Si2GeN4 (Pm): the biaxial strain in the (001) plane is sought at which the effective hole mass equals 2.04 mₑ within 0.01 mₑ. Runs use GFN1-xTB in tblite 0.8.0. The available settings are limited to 0, +1, +2 and +3 %.

The first run, at 0 %, gives 1.98 mₑ.

The first run used the setting at one end of the range, and its value came out too low. That leaves only the settings on one side, so +2 % is tried next. It gives 2.03 mₑ.

The result lies within tolerance. Total: two runs.